## Looking among crystals that contain lead for one with a given formation energy

The question is which of 8 crystals that contain lead has a formation energy of 0.566 eV/atom, within 0.020 eV/atom. The formation energy is calculated for one candidate at a time with PET-OMat-S in UPET. Here are the values of volume per atom for the candidates, all from earlier calculations:

```
candidate	structure	volume per atom (Å³)
Cr3Mo3Pb2	R32	16.35
Ga2Pb	cubic Laves	23.92
NaInPtPb	F-43m	21.39
PrAuPb	P6_3/mmc	26.86
Sr4Pb3	I-43d	38.41
GdHgPb	P6_3/mmc	27.45
Li2CdPb	F-43m	21.51
Au2PbP2	Cmcm	21.68
```

Earlier results for crystals that contain lead show that those with a larger volume per atom mostly have a lower formation energy, which helps guide the choice of the next candidate.

1. Starting with Ga2Pb, the calculation gives 0.051 eV/atom.
2. The result is too low, so a crystal whose volume per atom is smaller comes next. That is Cr3Mo3Pb2 (16.35 Å³), which gives 0.559 eV/atom.

This crystal fits the requirement, so no further candidates need to be checked.